Task: among 9 crystals of space group P2_1/c, find one with a minimum direct gap of 1.044 eV, within 0.100 eV. Each candidate is calculated in turn with HSE06@PBE in GPAW. Before these calculations, the structures were relaxed with PBE.

The mean atomic mass of each candidate is already known:

| candidate | mean atomic mass (u) |
|---|---|
| KAs2HO6 | 28.6 |
| Li2SO4 | 15.7 |
| Y2ZrHgO6 | 56.6 |
| SnPTe3 | 106.5 |
| SrLiSbS3 | 52.1 |
| MgBeS4 | 26.9 |
| MgBeTe4 | 90.6 |
| MgBeSe4 | 58.2 |
| Hg3Cl2O2 | 100.7 |

Earlier results for crystals of space group P2_1/c help here. In these, the minimum direct gap is mostly smaller when the mean atomic mass is higher.

1. SrLiSbS3 is calculated first. Its minimum direct gap is 2.329 eV.
2. That is too high. So a crystal with a higher mean atomic mass is next: MgBeSe4, with 58.2 u. It gives 2.156 eV.
3. The last two results give a straight line. The target lies at a mean atomic mass of about 97.4 u. Of the candidates left, Hg3Cl2O2 is closest (100.7 u). It gives 1.260 eV.
4. Too high. Next is SnPTe3, whose mean atomic mass is higher (106.5 u). The result is 1.080 eV.

This crystal matches the target. The search ends.